InBSb2 (P-4m2): adjusting biaxial strain in the (001) plane to reach a given maximum zone-centre phonon frequency without LO shift

For InBSb2 (P-4m2) I look for the biaxial strain in the (001) plane that brings the maximum zone-centre phonon frequency without LO shift to 496 cm⁻¹ within 1 cm⁻¹. The runs are PET-OMAD-S calculations done in UPET. For this question I am restricted to runs at -2, -1, 0, +1 and +2 %.

A first calculation at +1 % yields 483 cm⁻¹. This lies too low, but from one point I cannot tell which way the setting should move. A second run at 0 % gives 490 cm⁻¹.

On a straight line through the last two runs the target lies at about −0.9 %, so I go to −1 %, the nearest setting on offer. It gives 496 cm⁻¹. This meets the target of 496 cm⁻¹ within the tolerance, so no further run is needed.